We want the strain along [0001] under uniaxial stress that brings the band gap of Ca2HN (P-3m1) to 1.731 eV, allowing 0.007 eV either way. Calculations with PBE in Elk settle this. The crystal structures used here had been relaxed beforehand with PBEsol. Calculations are only available at the following settings: -3, -2, -1 and 0 %.

The starting point is −3 %, with a result of 1.582 eV. A first run at the outermost setting gave a value that was too low. The only way to go from there is toward the other end, so we tried −1 % next and got 1.679 eV. From a straight line through the two latest points, the target should lie near +0.1 %. At 0 %, the nearest available setting, we get 1.730 eV. That is within the tolerance, so the search stops here.